**Setting the volume per atom of NiSbTe4 (P2/m) through the biaxial strain in the (010) plane**

This section determines, by calculation with PBE+D3(BJ) in VASP 6.6.1, the biaxial strain in the (010) plane that gives NiSbTe4 (P2/m) a volume per atom of 25.7 Å³ to within 0.1 Å³. At settings other than -1.6, -0.8, 0, +0.8 and +1.6 %, no runs could be done.

The first run, at 0 %, gives 25.9 Å³. It is known that stretching a crystal usually gives it more volume. With the current value too high, the search therefore moves to −0.8 %, where the result is 25.6 Å³. With this value the tolerance is met, and the search is complete. The interpolated setting for exactly 25.7 Å³ is about −0.533 %.